### Finding a crystal of the desired formation energy among crystals that contain aluminium

Among 11 crystals that contain aluminium, one was sought whose formation energy came to -1.0357 eV/atom, to within 0.0400 eV/atom. The candidates were calculated one by one with PBE, using VASP 6.6.1. The volume per atom of each candidate was known from earlier calculations and is listed in the following table.

```json
[
  {"candidate": "Al4SbAs2N", "structure": "R3m", "volume per atom (Å³)": 21.6},
  {"candidate": "Ba7V6Al7", "structure": "P-3m1", "volume per atom (Å³)": 27.6},
  {"candidate": "TiNbAl2Cu4", "structure": "P4/mmm", "volume per atom (Å³)": 14.0},
  {"candidate": "Al3B5N8", "structure": "C2", "volume per atom (Å³)": 9.0},
  {"candidate": "SmAl7NiCu4", "structure": "Imm2", "volume per atom (Å³)": 15.0},
  {"candidate": "AlIr2W", "structure": "Heusler", "volume per atom (Å³)": 15.0},
  {"candidate": "Zr3TiAl3Ga", "structure": "Pm", "volume per atom (Å³)": 18.5},
  {"candidate": "AlGa3O6", "structure": "Cm", "volume per atom (Å³)": 10.6},
  {"candidate": "Al4NiCu2Ag", "structure": "Pmmm", "volume per atom (Å³)": 13.8},
  {"candidate": "AlFeNiPt", "structure": "F-43m", "volume per atom (Å³)": 13.3},
  {"candidate": "AlNi2Sb", "structure": "Pmn2_1", "volume per atom (Å³)": 14.9}
]
```

In choosing among the candidates, use was made of earlier results for crystals that contain aluminium: those with a larger volume per atom had mostly shown a higher formation energy. For TiNbAl2Cu4, the first candidate, the formation energy was -0.1929 eV/atom. The value lay above the target. The next candidate therefore had a smaller volume per atom: Al3B5N8, with 9.0 Å³, which gave -1.0194 eV/atom. This crystal matched the target, and the search was complete after two runs.